## Candidates among crystals that contain magnesium with a prescribed minimum direct gap

A crystal with a minimum direct gap of 4.7 eV, to within 0.1 eV, is to be found among 13 crystals that contain magnesium. Each candidate is calculated in turn with rev-vdW-DF2 in VASP 6.6.1.

For each candidate, the formation energy had already been calculated. These values are collected in the table below.

```
candidate  structure  formation energy (eV/atom)
MgCu2F12       P-4m2                      -1.322
MgSn3O4         Pmm2                      -1.690
MgZnSeS          R3m                      -1.114
MgPbF4        Pmn2_1                      -2.947
MgSnO2        P2_1/m                      -1.995
MgSn3O4         Amm2                      -1.699
MgSn3O4          R3m                      -1.585
MgSnP2S6          C2                      -0.645
MgPbSe2          R3m                      -0.823
MgHf2GeO6         R3                      -2.984
MgSn3O4         P4mm                      -1.690
MgPbSeS       P6_3mc                      -0.917
Mg3H4O5        P-3m1                      -2.029
```

Earlier results for crystals that contain magnesium show that those with a higher formation energy mostly have a smaller minimum direct gap. This was used to guide the choice of candidates.

First, Mg3H4O5 is calculated, giving a minimum direct gap of 3.9 eV. With the result too low, MgPbF4 is taken next, as its formation energy of -2.947 eV/atom is lower. It gives 4.7 eV. MgPbF4 meets the target with 4.7 eV, after two runs.